At which strain along [110] under uniaxial stress does the density of Fe2PtRu (P4/mmm) reach 13.23 g/cm³, within 0.01 g/cm³? This section answers the question with PBEsol calculations in VASP. You may choose only among -1.6, -0.8, 0, +0.8 and +1.6 %, since no other settings can be run.

At 0 %, the first run gives a value of 13.28 g/cm³. We know that stretching a crystal usually lowers its density. With the current value too high, this points to +1.6 % as the next setting, which gives 13.18 g/cm³. From the last two runs, a linear estimate gives about +0.80 %. The run at +0.8 %, the nearest setting available, yields 13.23 g/cm³. With this result close enough to 13.23 g/cm³, the search ends after three runs.